Setting the lattice parameter a of AlCdAsSe (R3m) by adjusting the share of Al replaced by Ga

At which share of Al replaced by Ga does AlCdAsSe (R3m) attain a lattice parameter a of 4.1744 Å within 0.0008 Å? I address this question with PET-OMat-S in UPET 0.3.1. I could only run calculations at 0, 33.3, 66.7 and 100 %, so the answer is restricted to these settings.

I start at 0 % and obtain 4.1695 Å.

I began at an extreme of the setting range and obtained a value below the target. That left settings on one side only, and I continued with 33.3 %, which yielded 4.1740 Å. This is close enough to 4.1744 Å to meet the tolerance, and I stopped there.